## Locating the biaxial strain in its plane at which SnS2 (single layer) attains a required mean nearest-neighbour distance

At which biaxial strain in its plane does the mean nearest-neighbour distance of SnS2 (single layer) come to 2.5908 Å within 0.0020 Å? This was determined from a series of PET-MAD-S 1.6 calculations performed with UPET 0.3.1. Runs are available at 0, +1.5, +3 and +4.5 % and at no other settings.

At 0 %, the calculated value is 2.5768 Å.

Given that stretching a crystal usually moves its atoms apart, and that the value found so far is too low, the search continues at +1.5 %. The result there is 2.5921 Å.

This lies within the tolerance, and the search ends here.

Interpolated between the calculated settings, the exact value 2.5908 Å lies at approximately +1.37 %.